MACE-MPA-0 calculations in MACE 0.3.16, done one candidate at a time, are used to find which of 9 crystals of space group P2/c that contain oxygen has a density within 0.100 g/cm³ of 4.170 g/cm³. Each candidate is listed with its mean atomic mass, which is known beforehand.

```
candidate  mean atomic mass (u)
ZrTiO4                     33.8
TaInO4                     60.0
TaAlO4                     45.3
CuWO4                      51.9
ZnMoO4                     37.6
TaGaO4                     52.4
ZnWO4                      52.2
ZnOsO4                     53.3
DyTaO4                     67.9
```

We can use a trend from earlier results for crystals of space group P2/c that contain oxygen: those with a higher mean atomic mass mostly show a higher density.

The first candidate is DyTaO4, and its density comes out as 8.950 g/cm³. This is too high, so we move to a crystal with a lower mean atomic mass: ZrTiO4, with 33.8 u. It gives 4.199 g/cm³. The result is within the tolerance, so this is the crystal we were looking for.